Task: among 11 crystals that contain silicon, find one with a density of 12.894 g/cm³, within 0.300 g/cm³. Each candidate is calculated in turn with PBEsol in Quantum ESPRESSO.

Known values of the mean atomic mass for all candidates:

```
candidate      structure  mean atomic mass (u)
HfSi2Ge4SnO16       C2/m                  37.5
Si2GeN4              R3m                  26.4
Pt4Si3Ge              Pm                 117.2
SiPbO3              Amm2                  56.7
ZnSiO3              Ibam                  28.3
Si5Sn              P-3m1                  43.2
TiTaSi2Ge2            C2                  71.7
AlIr2Si2           P-3m1                  93.5
ScNi2Si2          I4/mmm                  43.7
WMoSi4                P2                  65.4
TiNbSi4             Pmma                  42.2
```

The rule for crystals that contain silicon is simple. A higher mean atomic mass mostly comes with a higher density. So mean atomic mass guides the search.

We begin with Si2GeN4 and get 4.975 g/cm³. The value is too low. A higher mean atomic mass should help, so we try AlIr2Si2 (93.5 u). It gives 10.604 g/cm³. The result is below the target. We pick a crystal with a higher mean atomic mass. This is Pt4Si3Ge, at 117.2 u. It gives 12.825 g/cm³. The result for Pt4Si3Ge is 12.825 g/cm³. This meets the target of 12.894 g/cm³. The search took three runs.